So for CoNiSi2 (Pmc2_1), we're looking for the biaxial strain in the (001) plane where the volume per atom comes out at 11.46 Å³, within 0.01 Å³. The runs are PBEsol, done in VASP 6.6.1. We can't pick any setting we like. We can run at -1, -0.5, 0, +0.5 and +1 %, and only there.

Start with -0.5 %. It comes out at 11.52 Å³.
So far the value is too high. We know that stretching a crystal usually gives it more volume. So the next setting is -1 %. It gives 11.46 Å³.
That is within the tolerance. We stop here.